We have 12 films with (101) faces that contain oxygen. We want one with an ionisation energy of 7.27 eV, give or take 0.10 eV. Each candidate is calculated in turn with PBEsol in the unnamed plane-wave code. The following table lists the band gap of the candidates. All values come from earlier calculations.

```
candidate      crystal structure                    film  band gap (eV)
Sr3Al2O6(101)             I4/mmm                   7.4 Å          2.451
SiO2(101)               P4_12_12                  12.3 Å          5.571
HfGeO4(101)               I4_1/a                   8.8 Å          3.319
Ba3Sc2O6(101)             I4/mmm                   4.0 Å          2.780
YVO4(101)                 I4_1/a                   4.6 Å          3.428
BeO(101)                P4_2/mnm                   7.0 Å          5.486
Zr5S2O8(101)                   –  15 Å, S at the surface          2.125
ZrO2(101)                      –  15 Å, O at the surface          3.608
ZrSO(101)                 P4/nmm                   9.3 Å          1.257
CaWO4(101)                I4_1/a                   4.7 Å          5.035
HfO2(101)               P4_2/nmc                   8.8 Å          4.213
LaNbO4(101)               I4_1/a                   4.9 Å          4.354
```

The trend holds within films with (101) faces that contain oxygen. Earlier results link a larger band gap to a higher ionisation energy in most cases. So the band gap guides the choice. Starting with SiO2(101), we obtain 8.31 eV. Above the target, so we move to a smaller band gap. LaNbO4(101) (4.354 eV) yields 6.90 eV. Linear estimate from the last two results: band gap about 4.673 eV. Closest remaining candidate CaWO4(101) (5.035 eV) gives 7.33 eV. This crystal is the one sought. The search took three runs.